Calculations with PBEsol in the unnamed code were used to determine the biaxial strain in the (0001) plane at which LuAuGe (P6_3mc) attains a volume per atom of 19.828 Å³, within 0.060 Å³. Within this study, runs can be made at 0, +1.5, +3 and +4.5 % and at no other setting.

We started at 0 %, which gives 19.457 Å³.

At this stage the result was too low. It is known that stretching a crystal usually gives it more volume, so +1.5 % was chosen next, giving 19.817 Å³. No further settings were tried, as this value falls within the tolerance. The search thus required two runs.